The biaxial strain in the (001) plane at which the phonon-limited electron mobility at 300 K of Na2S (antifluorite) reaches 78.1 cm²/(V s), within 0.8 cm²/(V s), is determined from PBEsol calculations performed with Quantum ESPRESSO. For the mobility, the bands were fitted to HSE06 in VASP, and the electron–phonon couplings come from a GGA in Quantum ESPRESSO. Calculations were restricted to -2, -1, 0, +1 and +2 %.

At -1 %, a value of 88.4 cm²/(V s) is obtained. Since the value is too high and its dependence on the setting is not yet known, a run at +1 % is added, giving 81.3 cm²/(V s).

A linear estimate from the last two runs places the target near +1.9 %, so the closest available setting, +2 %, is used next and yields 77.9 cm²/(V s). The result falls within the tolerance, and the search was terminated at this point.

The runs are summarized below in chronological order.

\begin{tabular}{lr}
\hline
strain (\%) & electron mobility at 300 K (cm²/(V s)) \\
\hline
-1 & 88.4 \\
1 & 81.3 \\
2 & 77.9 \\
\hline
\end{tabular}